Screening crystals of four elements for a target formation energy

I want to find which of the 12 crystals of four elements reaches a formation energy of -0.322 eV/atom, within 0.020 eV/atom. To answer this I calculate one candidate at a time with PBEsol in VASP 6.6.1.

From earlier calculations I already have the mean nearest-neighbour distance of every candidate. They are listed here.

```
candidate,structure,mean nearest-neighbour distance (Å)
Li2TaOsS6,R3,2.356
CdHg2TeSe2,Imm2,2.814
Zn5PbSe3S3,Cm,2.384
Ti2Ta3Si2C3,R3m,2.253
Fe6SiGeB,P-6,2.241
Al2GaBiO6,Pm,1.889
Cd4TeSeS2,I-42m,2.591
In6Sb3AsP2,Pmm2,2.676
Ga3InSb2P6,P-4m2,2.439
Hg3SnTe2Se2,Pmmm,2.929
MnNi3PdPt3,P4mm,2.535
AlGa2In2P5,R3m,2.391
```

My choice follows a trend from earlier results for crystals of four elements: a larger mean nearest-neighbour distance mostly means a higher formation energy.

For Li2TaOsS6, the first candidate, I get -0.671 eV/atom. Below the target, so next comes MnNi3PdPt3, whose mean nearest-neighbour distance is larger at 2.535 Å. It gives -0.096 eV/atom. A straight line through the last two results puts the target at a mean nearest-neighbour distance of about 2.465 Å. Of the remaining candidates, Ga3InSb2P6 comes nearest (2.439 Å), and it gives 0.034 eV/atom. The result for Ga3InSb2P6 moved away from the target, against the rule of thumb, so mean nearest-neighbour distance is not the only factor. I continue the search. Since the result is above the target, I picked a crystal with a smaller mean nearest-neighbour distance: Zn5PbSe3S3, at 2.384 Å. It gives -0.607 eV/atom. Since the result is below the target, I picked a crystal with a larger mean nearest-neighbour distance: AlGa2In2P5, at 2.391 Å. It gives -0.325 eV/atom. The answer is AlGa2In2P5, at -0.325 eV/atom, found in five runs.